The aim is to find which of 8 silver-doped crystals that contain palladium has a change in volume per atom of 1.09 %, within 0.03 %. The change in volume per atom is calculated for one candidate at a time, with HSE06 in the unnamed code.

Earlier calculations provide the distance to the site's neighbours of the candidates. The following table summarises them.

```
candidate,crystal structure,defect,mean distance to neighbours (Å)
MgPd2Pt5,I4/mmm,"Ag-doped, cell of 32 atoms",2.8062
NiCuPd4Sn2,Pmmm,"Ag-doped, cell of 32 atoms",2.8135
CuPd,CsCl type,"Ag-doped, cell of 32 atoms",2.6319
SrPdAs,P6_3/mmc,"Ag-doped, cell of 24 atoms",2.5509
Ti2Pd,I4/mmm,"Ag-doped, cell of 27 atoms",2.7823
Cu3Pd,Cu3Au type,"Ag-doped, cell of 32 atoms",2.6535
TaPd3,I4/mmm,"Ag-doped, cell of 36 atoms",2.7990
In3Pd2,P-3m1,"Ag-doped, cell of 30 atoms",2.9311
```

For silver-doped crystals that contain palladium, earlier results link distance to the site's neighbours and change in volume per atom. Those with a larger distance to the site's neighbours mostly have a larger change in volume per atom. This relation guides the choice.

Beginning with Ag-doped NiCuPd4Sn2, the calculated change in volume per atom is 1.82 %. Since the result lies above the target, a crystal with a smaller distance to the site's neighbours is taken next: Ag-doped CuPd, at 2.6319 Å, which gives 0.39 %. Since the result is too low, Ag-doped MgPd2Pt5 is chosen next for its larger distance to the site's neighbours of 2.8062 Å. It yields 0.51 %. The search ended after three runs without a match. The results so far and the rule that guided the search place the wanted crystal at a distance to the site's neighbours between 2.8062 Å and 2.8135 Å. None of the untried candidates has a distance to the site's neighbours in that interval. The closest result was that of Ag-doped MgPd2Pt5, at 0.51 %.